## Which biaxial strain in the (001) plane gives WSnO5 (Pm) the in-plane stress we want?

At which biaxial strain in the (001) plane does the in-plane stress of WSnO5 (Pm) reach 2.06 GPa, within 0.40 GPa? We answer this with r2SCAN calculations in the unnamed code. In this exercise, calculations are limited to -1.6, -0.8, +0.8 and +1.6 %.

The calculation at -1.6 % comes out at -4.68 GPa. The current value is too low. We know that more stretching needs more tensile stress. That points to +0.8 % as the next setting, and it gives 2.10 GPa. The result is within the tolerance, and the search is finished after two runs.